Which biaxial strain in the (001) plane gives GaIn2AsP2 (Imm2) a density of 4.663 g/cm³, within 0.005 g/cm³? To find out, we calculate the density with PBE in VASP at several settings. The choice is restricted to -0.75, 0, +0.75 and +1.5 %, since these are the only settings at which a run can be made.

At +0.75 %, the starting point, the result is 4.699 g/cm³.

So far the value is too high. Physics gives a clear hint here: stretching a crystal usually lowers its density. Following that hint, we move to +1.5 % and obtain 4.665 g/cm³.

This is within the tolerance, and the search ends here after two runs.